### Selection of crystals of four elements by minimum direct gap

Calculations with LDA in GPAW are used to search 11 crystals of four elements for a minimum direct gap of 1.545 eV, within 0.100 eV. One candidate is calculated at a time. Structural relaxation was carried out in advance with PBEsol, not with the method used for the values reported here.

The table below lists the known mean atomic mass for each candidate.

| candidate | mean atomic mass (u) |
|---|---|
| Cs2AgAsCl6 (Fm-3m) | 66.1 |
| Mg3HgTe3S (P3m1) | 86.0 |
| CsLiTa2O6 (Fm-3m) | 59.8 |
| Ba2ZrTiO6 (Amm2) | 51.0 |
| Bi3SbTe4Se2 (Cm) | 141.7 |
| K4HfCO6 (Imm2) | 36.9 |
| Ba2InSbS5 (Cmc2_1) | 74.6 |
| Al2BAsN4 (Cm) | 24.5 |
| TiSnPb2O6 (P4/mmm) | 67.7 |
| Y2AlGaAs4 (Cm) | 71.8 |
| Ti2SnPb3O9 (P4mm) | 65.3 |

Earlier results for crystals of four elements show that those with a higher mean atomic mass mostly have a smaller minimum direct gap. This guides the choice of the next candidate.

The first candidate is Bi3SbTe4Se2, whose minimum direct gap comes out as 0.257 eV. The result lies below the target, so Mg3HgTe3S is taken next because of its lower mean atomic mass of 86.0 u. It gives 0.466 eV. Since the result falls short of the target, the next candidate should have a lower mean atomic mass. This is CsLiTa2O6 (59.8 u), which gives 2.003 eV. Drawing a straight line through the two most recent results gives a mean atomic mass of roughly 67.6 u. Among those left, TiSnPb2O6 (67.7 u) is nearest and yields 1.779 eV. The linear estimate based on the last two results corresponds to a mean atomic mass of approximately 76.0 u. The next candidate is therefore Ba2InSbS5, with 74.6 u, which gives 1.597 eV. The search is therefore complete, with this crystal as the result after five runs.